# The minimum direct gap of crystals of three elements and the choice of a candidate

The aim is to find, among 14 crystals of three elements, one with a minimum direct gap of 4.143 eV within 0.200 eV. Candidates are calculated one at a time with HSE06 in VASP.

For each candidate, previous calculations provide the mean nearest-neighbour distance, as shown below.

| candidate | structure | mean nearest-neighbour distance (Å) |
|---|---|---|
| AgGaS2 | I-42d | 2.3585 |
| MgBe2N2 | P-3m1 | 1.8463 |
| ZnSnN2 | R-3m | 2.2157 |
| MgSnO3 | cubic perovskite | 2.1522 |
| Al3InSb4 | Pmm2 | 2.6879 |
| Al2TeSe2 | P1 | 2.4108 |
| Mg3PN | Pm-3m | 2.2441 |
| MgCdSe2 | P-4m2 | 2.5980 |
| LiVO3 | R-3 | 1.7772 |
| Cs2Pb2O3 | R-3m | 2.4743 |
| CaHfN2 | P4/nmm | 2.1087 |
| NaBeBi | P6_3/mmc | 2.7725 |
| ScBN2 | P3m1 | 1.6883 |
| Ca2HfO4 | I4/mmm | 2.0779 |

Among crystals of three elements, a larger mean nearest-neighbour distance has in earlier results mostly gone with a smaller minimum direct gap. The search makes use of this.

The calculation for ZnSnN2, the first candidate, gives a minimum direct gap of 2.155 eV. Since the result is too low, LiVO3 is chosen next for its smaller mean nearest-neighbour distance of 1.7772 Å. The result is 4.191 eV. This crystal fulfils the requirement. No further candidates are examined.